Among 14 crystals of space group P-3m1, one with a minimum direct gap of 2.26 eV within 0.07 eV is sought. r2SCAN+rVV10 calculations in VASP, one candidate at a time. Structures were relaxed beforehand with rev-vdW-DF2. Candidates and their known mean atomic mass:

| candidate | mean atomic mass (u) |
|---|---|
| TiSnS4 | 49.1 |
| HfSn2Se6 | 98.9 |
| Hf2PtSe2S4 | 93.1 |
| GeBi2Sb2S7 | 79.9 |
| Y2Ge2Te5 | 106.8 |
| SnBi4Te7 | 154.0 |
| GeBi4Te7 | 150.1 |
| Ge2Sb2Se5 | 87.1 |
| Pb2Bi2Se5 | 136.4 |
| ZrSnS4 | 56.4 |
| Ba2Bi2Se5 | 120.8 |
| Sc2Ge2Te5 | 97.0 |
| MgB2H8 | 4.9 |
| BSbN2 | 40.1 |

Earlier results for crystals of space group P-3m1 show that a higher mean atomic mass mostly goes with a smaller minimum direct gap. This guides the choice of candidates.

The first candidate, Ge2Sb2Se5, gives 0.22 eV.

Since the target is undershot, the next candidate is MgB2H8, whose mean atomic mass is lower at 4.9 u, and it returns 5.28 eV.

The last two results, joined linearly, point to a mean atomic mass of about 54.0 u. Of those left, ZrSnS4 is closest (56.4 u). Result 1.85 eV.

Linear estimate for mean atomic mass: about 50.2 u. Next TiSnS4, the nearest remaining at 49.1 u: 0.83 eV.

Against the rule of thumb, the result for TiSnS4 moved away from the target. Mean atomic mass alone does not decide it. Search continues. Since the result falls short, the next pick has a lower mean atomic mass: BSbN2 at 40.1 u, yielding 2.26 eV.

Match found after five runs: this crystal meets 2.26 eV within tolerance.